Runs with PBE+D3(BJ) in GPAW were used to locate the biaxial strain in the (0001) plane at which the mean nearest-neighbour distance of ReW2MoS8 (P-6m2) equals 2.399 Å to within 0.001 Å. The set of possible settings is fixed: -2, -1, 0, +1 and +2 %.

The first run is at +2 % and gives 2.410 Å. So far the value is too high. The next setting follows from the fact that stretching a crystal usually moves its atoms apart, which points to +1 %. Its result is 2.406 Å. From the last two runs, a linear estimate lands at about −0.8 %. At −1 %, the closest setting available, the result is 2.399 Å. The value is acceptably close to 2.399 Å, so no further runs are needed.